Out of 9 crystals of space group R-3m, we want the one with a density of 4.0 g/cm³, within 0.4 g/cm³. Candidates are calculated in turn with CHGNet 0.3.0, using the chgnet package. Listed below is the known mean atomic mass for each of the candidates.

```json
[
  {"candidate": "B6P", "mean atomic mass (u)": 14},
  {"candidate": "SnPbTe2", "mean atomic mass (u)": 145},
  {"candidate": "Lu2C", "mean atomic mass (u)": 121},
  {"candidate": "FeCu", "mean atomic mass (u)": 60},
  {"candidate": "AuPd", "mean atomic mass (u)": 152},
  {"candidate": "Mn3Co2O5", "mean atomic mass (u)": 36},
  {"candidate": "ZnPbTe2", "mean atomic mass (u)": 132},
  {"candidate": "AuPt", "mean atomic mass (u)": 196},
  {"candidate": "Cu", "mean atomic mass (u)": 64}
]
```

Among crystals of space group R-3m, a higher mean atomic mass has mostly gone with a higher density in earlier results. That guides which candidate we try.

1. For Lu2C, the first candidate, the density is 9.5 g/cm³.
2. Too high. We move to a lower mean atomic mass and take FeCu, with 60 u, which gives 8.4 g/cm³.
3. Too high, which points to a lower mean atomic mass. B6P, at 14 u, gives 2.6 g/cm³.
4. A linear estimate through the last two points suggests a mean atomic mass near 25 u. Mn3Co2O5, with 36 u, is the nearest candidate left, and it gives 5.6 g/cm³.

After four runs, the picture is this: the rule points to a mean atomic mass somewhere from 14 u to 36 u, and we have no untried candidate inside that range. The nearest result came from B6P, with 2.6 g/cm³.